For Si3Ge3N8 (C2), we look for the share of Si replaced by Hf that brings the volume per atom to 10.2 Å³, within 0.1 Å³. Each setting is calculated with LDA, using Quantum ESPRESSO. The available settings are 0, 33.3, 66.7 and 100 %. Runs at other values are not possible.

We start at 66.7 % and obtain 11.0 Å³. Too high. One run alone does not tell which way to move, so a second run follows at 100 %, giving 12.1 Å³. A linear estimate through the two latest runs points to about 42 %. Taking the nearest setting, 33.3 %, we obtain 10.9 Å³. The last step went the right way but not far enough, so the next run is at 0 %, further on. It gives 10.2 Å³. This is within the tolerance, so the search stops here.

Below is the full list of runs, in the same order as they were made.

```
share replaced (%)  volume per atom (Å³)
66.7                                11.0
100                                 12.1
33.3                                10.9
0                                   10.2
```